A crystal among crystals of four elements with the target formation energy

To find which of 13 crystals of four elements has a formation energy within 0.100 eV/atom of -2.789 eV/atom, I calculated the candidates in turn with PBEsol, using Quantum ESPRESSO 7.5.

For each candidate, the volume per atom is known from calculations done before:

```
candidate	structure	volume per atom (Å³)
KGaTeO	Pmm2	25.187
YScAl2P4	R-3m	17.925
CaRu2PbO6	I-42m	11.658
ScAl2GaN4	Cm	11.589
LaYRu6Si4	Pmmm	16.028
Li6PIO5	F-43m	11.361
GaBAsN	Pmm2	13.392
YAl2GaO6	R32	9.706
TaVSe2O2	Cmmm	15.285
GaIn3As3N	Pmm2	23.091
Mg3ZnCd2O6	Pm	13.212
ZrHfMo2O8	Pmmm	10.265
Al2GaAsP2	Cm	21.128
```

Among crystals of four elements, a larger volume per atom has mostly gone with a higher formation energy in earlier results. I let that steer which candidate to try.

1. The first candidate was GaBAsN. Its formation energy is -0.116 eV/atom.
2. That was too high. I tried ZrHfMo2O8 next, with a volume per atom of 10.265 Å³, which is smaller, and found -2.609 eV/atom.
3. From a linear estimate based on the last two results, the target should be near a volume per atom of 10.039 Å³. The closest remaining candidate is YAl2GaO6, at 9.706 Å³, which gave -2.848 eV/atom.

So this is the crystal I was looking for, and I stopped after three runs.